## Finding the strain along [001] under uniaxial stress that gives FeNi (P4/mmm) the wanted Fermi velocity

For FeNi (P4/mmm), I'm looking for the strain along [001] under uniaxial stress that gives a Fermi velocity of 5.061 ×10⁵ m/s ± 0.010 ×10⁵ m/s, using LAK in VASP. These runs start from structures that PBE had already relaxed. For this check, the available settings are -1.5, -0.75, 0, +0.75 and +1.5 %, so the answer has to come from one of those.

Run 1 at +0.75 % comes out at 5.088 ×10⁵ m/s. That's too high, and one run doesn't show which way to go, so the next is at -0.75 %. It gives 4.992 ×10⁵ m/s. A straight line through the last two runs reaches the target at about +0.33 %. The nearest available setting is 0 %, which gives 5.060 ×10⁵ m/s. That is within the tolerance, so the search stops here.